This brief seeks the strain along [001] under uniaxial stress that brings the uniaxial stress of ZnCdHg2Te4 (Pmm2) to 0.5 GPa within 0.1 GPa, using Stillinger-Weber in LAMMPS. The available settings are limited to -2.4, -1.2, +1.2 and +2.4 %.

The first run, at -2.4 %, gives -0.9 GPa. Current value: too low. As more stretching needs more tensile stress, the search turns to +1.2 %, which returns 0.4 GPa. That meets the target of 0.5 GPa within the tolerance, and the search stops after two runs.